Task: find the strain along [0001] under uniaxial stress that gives CoPtO2 (R-3m) a density of 11.750 g/cm³, within 0.007 g/cm³. The answer comes from PBEsol calculations done in the unnamed plane-wave code. The available settings are 0, +0.75, +1.5 and +2.25 %, and no others can be run.

The search starts at +1.5 %. The result is 11.703 g/cm³. So far the result is too low. It is known that stretching a crystal usually lowers its density. This points to +0.75 % as the next setting, which gives 11.736 g/cm³. The target is still ahead in the same direction. The next run is at 0 %. It gives 11.769 g/cm³. Both 0 % and +0.75 % fall outside the tolerance, although the target of 11.750 g/cm³ lies between their results. They are neighbours, so no setting remains between them. The nearest result is that of +0.75 %, 11.736 g/cm³. A straight line through the two results meets the target near +0.43 %.